For Ti3CN2 (Immm), the biaxial strain in the (001) plane is sought that brings the density to 5.51 g/cm³, within 0.01 g/cm³, using GFN1-xTB calculations in tblite. The accessible settings are limited to -2.4, -1.6, -0.8 and 0 %.

A first calculation at 0 % returns 5.40 g/cm³. So far the result is too low. Because stretching a crystal usually lowers its density, the search moves to −1.6 %. The result there is 5.49 g/cm³.

The direction was right, the step too small. At −2.4 %, further along, the value is 5.54 g/cm³. The settings −2.4 % and −1.6 % are neighbours, and the target of 5.51 g/cm³ falls between their results. Neither is within tolerance. The best available is −1.6 %, with 5.49 g/cm³. Interpolation between the two suggests about −1.92 %.